The task is to find the pressure that gives Si2Bi2O (I4/mmm) a density of 5.71 g/cm³ within 0.02 g/cm³. Each run is a PBE calculation in VASP 6.6.1. Runs are restricted to the following settings: 0, 1, 2 and 3 GPa.

At 0 GPa, the first calculation gives 5.31 g/cm³. So far the value is too low. The next setting follows from the fact that pressure raises the density, which points to 2 GPa. Its result is 5.58 g/cm³. A straight line through the last two runs reaches the target at about 3.0 GPa. The nearest available setting is 3 GPa, which gives 5.71 g/cm³. With this result inside the tolerance, the search is complete after three runs.

Here are all the runs described above, in the order they were made:

| pressure (GPa) | density (g/cm³) |
|---|---|
| 0 | 5.31 |
| 2 | 5.58 |
| 3 | 5.71 |